Finding a target elastic constant C11 among crystals that contain cadmium

We calculate the elastic constant C11 of 12 crystals that contain cadmium one by one with PET-OMat-S in UPET until one lands within 5 GPa of 141 GPa.

Earlier calculations give the volume per atom of each candidate, as listed below.

<table>
<tr><th>candidate</th><th>structure</th><th>volume per atom (Å³)</th></tr>
<tr><td>CdCuO2</td><td>P4/mmm</td><td>11.87</td></tr>
<tr><td>CdPb4Te4S</td><td>R3m</td><td>32.29</td></tr>
<tr><td>Cd3Cu7Ag2</td><td>P-4m2</td><td>15.06</td></tr>
<tr><td>Mg2Zn5CdSe8</td><td>R3m</td><td>25.20</td></tr>
<tr><td>Ca2AlCd2As</td><td>P-6</td><td>24.32</td></tr>
<tr><td>Al3CdNi12</td><td>P4/mmm</td><td>11.66</td></tr>
<tr><td>MnZn3Cd2O6</td><td>P3m1</td><td>14.18</td></tr>
<tr><td>ScAlCdPt</td><td>F-43m</td><td>18.03</td></tr>
<tr><td>Be3Cd2TeS4</td><td>R3m</td><td>20.06</td></tr>
<tr><td>SrCdP</td><td>P-6m2</td><td>26.15</td></tr>
<tr><td>Cd3Ag2Au3Pd4</td><td>P-3m1</td><td>17.60</td></tr>
<tr><td>Mg2ZnCdO4</td><td>P3m1</td><td>13.39</td></tr>
</table>

Earlier results for crystals that contain cadmium show that a larger volume per atom mostly goes with a lower elastic constant C11. This guides the choice of the next candidate.

First, ScAlCdPt yields 95 GPa.

The value undershoots, so we select CdCuO2, whose volume per atom of 11.87 Å³ is smaller. This gives 178 GPa.

The linear estimate from the last two results points to a volume per atom near 14.62 Å³. We take MnZn3Cd2O6 (14.18 Å³), the nearest of those left, and get 144 GPa.

That value meets the target, which identifies this crystal and ends the search.